Density of In3SbP2 (P3m1) as a function of biaxial strain in the (0001) plane

At what biaxial strain in the (0001) plane does the density of In3SbP2 (P3m1) come to 5.03 g/cm³, within 0.01 g/cm³? Calculations with PBEsol in VASP answer this. The computed data cover only the settings -2, -1, 0, +1 and +2 %.

The first run, at −2 %, gives 5.31 g/cm³.

With the current value too high, the search moves to 0 %, because stretching a crystal usually lowers its density. This setting gives 5.16 g/cm³.

A linear estimate places the target at about +1.7 %. The run at the nearest setting, +2 %, yields 5.02 g/cm³.

This is within the tolerance of the target, and the search ends.